Screening crystals that contain phosphorus for a target effective electron mass

Calculations with rVV10 in the unnamed plane-wave code are carried out on 14 crystals that contain phosphorus, one at a time, to find one with an effective electron mass of 0.34 mₑ, within 0.03 mₑ.

The band gap of each candidate is known from earlier calculations and is listed below.

```
candidate       band gap (eV)
B2PN (Amm2)             1.106
Mg2AsPSe6 (R3)          1.338
GePS3 (Pc)              2.126
SnPS3 (Pc)              1.786
SiPS3 (Pc)              1.604
GaAsP2Se6 (R3)          0.508
AlBPN (P-6m2)           0.832
Cd2AsPSe6 (R3)          0.747
B6PN5 (R32)             1.816
AgBP2S6 (C2)            1.049
VMnP2S6 (C2)            0.895
SiGeP2 (P3m1)           0.880
AsPN2F4 (Cm)            3.476
AlB2PN2 (Cm)            1.438
```

For crystals that contain phosphorus, previous results indicate that the effective electron mass is mostly larger where the band gap is larger. The next candidate is chosen on this basis.

AlBPN is taken as the first candidate. The calculated effective electron mass is 0.23 mₑ. Being below the target, this result points to a crystal with a larger band gap. AgBP2S6, whose band gap is 1.049 eV, gives 0.93 mₑ. On a linear estimate from the last two results, the target corresponds to a band gap of about 0.866 eV. The candidate nearest to this is SiGeP2, at 0.880 eV, and the calculation gives 0.36 mₑ. The value agrees with the target of 0.34 mₑ within the tolerance, so this crystal is the one being looked for.